The question here is which of 12 crystals that contain oxygen has an elastic constant C12 of 87.97 GPa, within 8.00 GPa, where the elastic constant C12 is calculated with vdW-DF-C09 in SIESTA 5.4.2 one candidate at a time. For each candidate, the volume per atom is known from earlier work, and the table below summarises it.

```json
[
  {"candidate": "RuO2 (Pa-3)", "volume per atom (Å³)": 9.397},
  {"candidate": "Sr3SiO (Pm-3m)", "volume per atom (Å³)": 24.860},
  {"candidate": "La2O3 (P-3m1)", "volume per atom (Å³)": 16.023},
  {"candidate": "TiO2 (Pa-3)", "volume per atom (Å³)": 9.517},
  {"candidate": "SnPbO2 (P4/nmm)", "volume per atom (Å³)": 19.048},
  {"candidate": "Sr2PbO4 (I4/mmm)", "volume per atom (Å³)": 16.472},
  {"candidate": "NiH2O2 (P-3m1)", "volume per atom (Å³)": 7.197},
  {"candidate": "YGaO3 (cubic perovskite)", "volume per atom (Å³)": 11.068},
  {"candidate": "BaTaO3 (cubic perovskite)", "volume per atom (Å³)": 13.607},
  {"candidate": "IrO2 (Pa-3)", "volume per atom (Å³)": 9.608},
  {"candidate": "MgHgO2 (R-3m)", "volume per atom (Å³)": 13.425},
  {"candidate": "Ba2CaWO6 (I4/m)", "volume per atom (Å³)": 14.697}
]
```

To pick candidates, we rely on what earlier results for crystals that contain oxygen show: those with a larger volume per atom mostly have a lower elastic constant C12.

The first candidate is TiO2, and its elastic constant C12 comes out as 183.72 GPa. Because the result is too high, we choose Sr2PbO4 next, whose volume per atom of 16.472 Å³ is larger. Its value is 32.21 GPa. Fitting a straight line through the two most recent results gives a volume per atom of about 13.912 Å³, and the nearest remaining candidate, BaTaO3 at 13.607 Å³, yields 102.73 GPa. A linear estimate based on the last two results points to a volume per atom of about 14.207 Å³. Among the candidates still open, Ba2CaWO6 (14.697 Å³) is nearest, giving 82.72 GPa. This crystal therefore fulfils the search, which ends after four runs.